**Data on NbSe2 (single layer): work function versus biaxial strain in its plane**

This section follows a search for the biaxial strain in its plane that brings the work function of NbSe2 (single layer) to 5.589 eV, with a tolerance of 0.006 eV, based on PBE runs in Quantum ESPRESSO. Runs are available at -1.5, -0.75, 0, +0.75 and +1.5 % and at no other settings, which means the setting in question can only be one of these.

The search begins at −0.75 %, where the result is 5.509 eV. Being too low, this value calls for a second run to settle the direction, made at −1.5 % and giving 5.480 eV. A straight line through the last two runs reaches the target at about +1.32 %, so the nearest available setting, +1.5 %, is taken next and gives 5.592 eV. That is close enough to 5.589 eV to fall within the tolerance, and no further runs were needed.